Among 11 crystals with the wurtzite structure, we seek one whose band gap is 5.246 eV within 0.080 eV, calculating candidates one by one with LDA in GPAW. All structures were first relaxed with PBEsol and then used for these calculations. Each candidate comes with a known mean atomic mass, listed here.

<table>
<tr><th>candidate</th><th>mean atomic mass (u)</th></tr>
<tr><td>GaN</td><td>41.87</td></tr>
<tr><td>InBi</td><td>161.90</td></tr>
<tr><td>GaAs</td><td>72.32</td></tr>
<tr><td>AlSb</td><td>74.37</td></tr>
<tr><td>BP</td><td>20.89</td></tr>
<tr><td>GaP</td><td>50.35</td></tr>
<tr><td>CdO</td><td>64.20</td></tr>
<tr><td>BN</td><td>12.41</td></tr>
<tr><td>HgSe</td><td>139.78</td></tr>
<tr><td>HgS</td><td>116.33</td></tr>
<tr><td>InSb</td><td>118.29</td></tr>
</table>

Earlier results for crystals with the wurtzite structure show that those with a higher mean atomic mass mostly have a smaller band gap, and this guides the choice of candidates.

1. For InBi, the first candidate, the result is 0.000 eV.
2. Since the result falls short of the target, the next choice is BN, whose mean atomic mass of 12.41 u is lower. It yields 5.247 eV.

With this result the crystal sought is found, and no further candidates are examined.